## Screening crystals that contain hafnium for a target formation energy

Target: a formation energy of −1.01 eV/atom, within 0.10 eV/atom. Candidates: 12 crystals that contain hafnium. Method: PBEsol in VASP, one candidate per run.

Earlier calculations give the mean nearest-neighbour distance of each candidate:

| candidate | mean nearest-neighbour distance (Å) |
|---|---|
| Hf4TaC5 (R-3m) | 2.2718 |
| Hf3Ti3Cr2N8 (Immm) | 2.0851 |
| HfTi5N6 (P-6m2) | 2.1247 |
| HfTi2Pb3O9 (Cmm2) | 2.0236 |
| La2Hf2O7 (Cmc2_1) | 2.1034 |
| ZrHf3Se8 (P-42m) | 2.6400 |
| ZrHfCu (I4mm) | 2.7973 |
| Zr2HfTiN4 (Cccm) | 2.2011 |
| HfNbNi2 (P4/mmm) | 2.6616 |
| Hf2SiO (R-3m) | 2.3852 |
| ZrHfSi2Se8 (I-4m2) | 2.3528 |
| HfZnSi2O7 (C2) | 1.7048 |

For crystals that contain hafnium, mean nearest-neighbour distance and formation energy mostly rise together in earlier results. A larger mean nearest-neighbour distance therefore suggests a higher formation energy. For HfNbNi2, the first candidate, the formation energy is −0.23 eV/atom. Since the value is too high, we try Hf2SiO. Its mean nearest-neighbour distance of 2.3852 Å is smaller. The result is −1.35 eV/atom. Since this is too low, a crystal with a larger mean nearest-neighbour distance is taken next: ZrHf3Se8, with a mean nearest-neighbour distance of 2.6400 Å, which gives −1.06 eV/atom. This is the crystal sought. In total, three runs were made.